The aim is to find the strain along [001] under uniaxial stress at which Sc3HfN4 (Pm-3m) has a volume per atom of 11.356 Å³, to within 0.020 Å³. Each run uses MACE-MPA-0 in MACE 0.3.16. Only the settings -1.5, 0, +1.5 and +3 % can be computed.

Starting at -1.5 %, the calculation returns 11.314 Å³. The current result is too low, and stretching a crystal usually gives it more volume. This points to +1.5 % as the next setting. The run there gives 11.520 Å³. The results at -1.5 % and +1.5 % bracket the target, so the next run is at 0 %, between them. It yields 11.414 Å³. The search ends without a match. Settings -1.5 % and 0 % are neighbours, and their results bracket the target of 11.356 Å³. Neither is within the tolerance. The nearest result is 11.314 Å³, from -1.5 %. Linear interpolation places the target at about -0.9 %.